# Finding the biaxial strain in the (0001) plane that gives AlInCO (P3m1) the wanted mean nearest-neighbour distance

This memo describes a search for the biaxial strain in the (0001) plane at which AlInCO (P3m1) has a mean nearest-neighbour distance of 1.9898 Å, within 0.0010 Å. Each run is a calculation with PBEsol in SIESTA 5.4.2. Calculations can be run only at the following settings: -2.4, -1.2, 0, +1.2 and +2.4 %.

We start at +1.2 %, which gives 2.0000 Å.

The value so far is too high. Since stretching a crystal usually moves its atoms apart, the next run moves to -1.2 %, which gives 1.9903 Å. This meets the tolerance, and no further runs are needed.